**Picking, from crystals of space group Fm-3m, a crystal with a chosen heat capacity at 300 K**

Among 14 crystals of space group Fm-3m, we search for one with a heat capacity at 300 K of 21.70 J/(K·mol of atoms) within 0.10 J/(K·mol of atoms), calculating each candidate separately with PET-OMAD-S in UPET.

The mean atomic mass of each candidate is already known and listed below.

\begin{tabular}{lr}
\hline
candidate & mean atomic mass (u) \\
\hline
KW3 & 147.65 \\
VCr3 & 51.73 \\
Sc6InSnC2 & 52.73 \\
Ba2ZrTiO6 & 50.97 \\
BaSr3 & 100.05 \\
VW3 & 150.62 \\
Ta3Au & 184.95 \\
LiScAl6 & 26.72 \\
V3Mo & 62.19 \\
NbVIr6 & 162.15 \\
Cu6AuPd & 85.58 \\
Sc6In2CN & 52.54 \\
Cr3W & 84.96 \\
VMo3 & 84.70 \\
\hline
\end{tabular}

Earlier results for crystals of space group Fm-3m show that those with a higher mean atomic mass mostly have a higher heat capacity at 300 K. This guides the choice of the next candidate.

To start, we take Ba2ZrTiO6, which gives 21.20 J/(K·mol of atoms).

To bring the value up, the next candidate has a higher mean atomic mass: V3Mo (62.19 u). It returns 23.37 J/(K·mol of atoms).

Drawing a straight line through the last two points suggests a mean atomic mass of roughly 53.56 u. We take Sc6InSnC2, with 52.73 u, and obtain 21.75 J/(K·mol of atoms).

This is the crystal we were looking for, so the search ends.